The task in this exercise is to find the biaxial strain in the (001) plane that brings the density of Ta6AlAg (Pm-3) to 13.93 g/cm³, to within 0.02 g/cm³, using PET-OMat-S as implemented in UPET 0.3.1. Calculations are available only at the following settings: -0.75, 0, +0.75 and +1.5 %.

We begin at -0.75 % and obtain 14.37 g/cm³. Physics tells us that stretching a crystal usually lowers its density. With the current value too high, the search moves to 0 %, which gives 14.22 g/cm³. Fitting a straight line to the last two results puts the target at roughly +1.45 %. Running at +1.5 %, the nearest setting, gives 13.93 g/cm³. This is within the tolerance, so the search ends.

All of the runs discussed in the steps above are summarised in the table that follows, in the order they were made.

| strain (%) | density (g/cm³) |
|---|---|
| -0.75 | 14.37 |
| 0 | 14.22 |
| 1.5 | 13.93 |